Question: which of 12 crystals of space group P3m1 that contain silver has an elastic constant C44 of 35.1 GPa, within 1.0 GPa? The elastic constant C44 is calculated with MACE-MPA-0 in MACE 0.3.16, one candidate at a time. Earlier calculations give the following values of the mean nearest-neighbour distance for the candidates.

| candidate | mean nearest-neighbour distance (Å) |
|---|---|
| CuAg2Bi | 2.782 |
| Al4Ni3Cu3Ag2 | 2.481 |
| AgAuPd2Sb2 | 2.836 |
| Ag5Pd4Sn3 | 2.802 |
| CoCuAg | 2.581 |
| TlAgSe2 | 2.653 |
| Co3Ag5PdSn3 | 2.695 |
| AlCuAg | 2.621 |
| InCo3CuAg | 2.571 |
| InCuAg | 2.737 |
| AlCuAg2 | 2.640 |
| Cu2Ag2Au3Sn2 | 2.770 |

For crystals of space group P3m1 that contain silver, earlier results indicate that the elastic constant C44 is mostly lower when the mean nearest-neighbour distance is larger. This is used to select candidates.

1. Starting with Ag5Pd4Sn3 gives 14.5 GPa.
2. The result is too low. AlCuAg, with a smaller mean nearest-neighbour distance of 2.621 Å, follows and gives 32.5 GPa.
3. From the last two results, a linear estimate places the target at a mean nearest-neighbour distance of about 2.595 Å. The candidate nearest to this is CoCuAg, with a mean nearest-neighbour distance of 2.581 Å. It gives 34.8 GPa.

With a deviation from 35.1 GPa inside the tolerance, this crystal is the one sought.